Picking a crystal by volume per atom among crystals of space group R-3m

We search 13 crystals of space group R-3m for a volume per atom of 17.578 Å³, within 0.600 Å³, using PBEsol calculations in CP2K, one candidate after another.

Below, the known mean atomic mass of each candidate is listed:

```
candidate   mean atomic mass (u)
AgHF2                         37
NiCu4                         63
Al3Rh                         46
V3Sb2                         79
Au2ICl                       139
PdPt                         151
SiB4                          14
CoPdRu2Si8                    49
Cu2H3BrO3                     29
RbTaN2                        74
SnPbSe2                      121
ZrVN2                         43
YTlS2                         89
```

For crystals of space group R-3m, the mean atomic mass and the volume per atom mostly rise together in earlier results, with a higher mean atomic mass going with a larger volume per atom. The choice below follows this.

First, RbTaN2 is calculated, giving 14.271 Å³.

Too low. A higher mean atomic mass is needed, so YTlS2 (89 u) is next, giving 25.219 Å³.

A straight line through the last two results puts the target at a mean atomic mass of about 79 u. Among the candidates left, V3Sb2 comes nearest (79 u), and it gives 17.749 Å³.

This crystal matches the target of 17.578 Å³ within the tolerance, so it is the one we were looking for.